At which share of Se replaced by S does the ionisation energy of GeSe (single layer) come to 4.58 eV, within 0.02 eV? We determine this with PBEsol in VASP 6.6.1. Before these calculations, the crystal structures are relaxed with PBE. Calculations are possible at 0, 25, 50, 75 and 100 % and at no intermediate or further settings.

Our first run uses 25 % and returns 4.65 eV. To find the direction from a value that is too high, we add a run at 75 %, which yields 4.85 eV.

A straight line through the last two runs reaches the target at about 7 %. The nearest available setting is 0 %, and it gives 4.59 eV. This is close enough to the target of 4.58 eV, which ends the search after three runs.